For Fe2PO5 (I4_1/amd), the question is which pressure gives a volume per atom of 10.6 Å³, to within 0.1 Å³. It is answered with r2SCAN calculations in VASP. The choice of setting is confined to 0, 2.5, 5 and 10 GPa.

The first run, at 0 GPa, gives 11.1 Å³. So far the value is too high. It is known that pressure lowers the volume per atom. Accordingly, 5 GPa is tried next and gives 10.8 Å³. A straight line through the last two runs reaches the target at about 8.3 GPa. The nearest available setting is 10 GPa, which gives 10.6 Å³. That is close enough to 10.6 Å³, and the search finishes here.